On the biaxial strain in its plane required for a given band gap of PtSn2Se2S4 (single layer)

The question considered here is which biaxial strain in its plane gives PtSn2Se2S4 (single layer) a band gap of 2.163 eV, to within 0.007 eV. It is answered with HSE06@PBE calculations carried out in GPAW. Prior to these calculations, all structures were relaxed with PBE. The set of settings at which calculations were possible is limited to -1.6, -0.8, 0, +0.8 and +1.6 %.

The search begins at 0 %, where the value obtained is 2.132 eV. The result falls short of the target, but one run alone does not show which way to move. A second run at +1.6 % gives 2.197 eV. The last two results, joined by a straight line, indicate a setting of about +0.76 %. The next run uses the closest available value, +0.8 %, and gives 2.166 eV. This value meets the target of 2.163 eV within the tolerance, so no further runs are required.